**Work function among films with (110) faces that contain vanadium**

We search 11 films with (110) faces that contain vanadium for a work function of 4.795 eV, within 0.030 eV. The calculations use PBE in VASP. One candidate is done at a time. Below is the mean nearest-neighbour distance for each candidate, taken from earlier calculations.

| candidate | crystal structure | film | mean nearest-neighbour distance (Å) |
|---|---|---|---|
| VNiPt(110) | Imm2 | 8.7 Å | 2.505 |
| VCo2Sn(110) | Heusler | 6.4 Å | 2.517 |
| TaVC2(110) | P4/mmm | 8.7 Å | 2.076 |
| V3GaCo3Si2(110) | – | 12 Å, Ga at the surface | 2.315 |
| V2CN(110) | P4/mmm | 10.3 Å | 2.008 |
| V(110) | bcc | 6.4 Å | 2.528 |
| VMnNi4Si2(110) | – | 8 Å, V at the surface | 2.424 |
| VFeCoSi(110) | F-43m | 6.0 Å | 2.373 |
| V2BC(110) | – | 8 Å, V at the surface | 2.045 |
| Ta2VC3(110) | – | 10 Å, V at the surface | 2.117 |
| VNiPd(110) | Imm2 | 8.6 Å | 2.474 |

For films with (110) faces that contain vanadium, a larger mean nearest-neighbour distance mostly goes with a larger work function. We use this to pick the next candidate.

The first candidate is VCo2Sn(110). Its work function comes out at 4.452 eV. The last result is too low. So a crystal with a larger mean nearest-neighbour distance is next: V(110), with 2.528 Å. It gives 4.812 eV. That is close enough to 4.795 eV. This crystal is the answer.